**Adjusting the strain along [110] under uniaxial stress to set the density of LaIn3 (Cu3Au type)**

To determine at which strain along [110] under uniaxial stress the density of LaIn3 (Cu3Au type) comes to 7.649 g/cm³ (within 0.008 g/cm³), we performed a series of PBEsol calculations with VASP. Runs can be carried out only at 0, +1.5, +3 and +4.5 %, with no intermediate settings.

We began at 0 %, which yields 7.704 g/cm³. So far the value is too high. It is known that stretching a crystal usually lowers its density, and the search therefore continues with +1.5 %, for which we obtain 7.646 g/cm³. Since this is within the tolerance, the search is complete after two runs.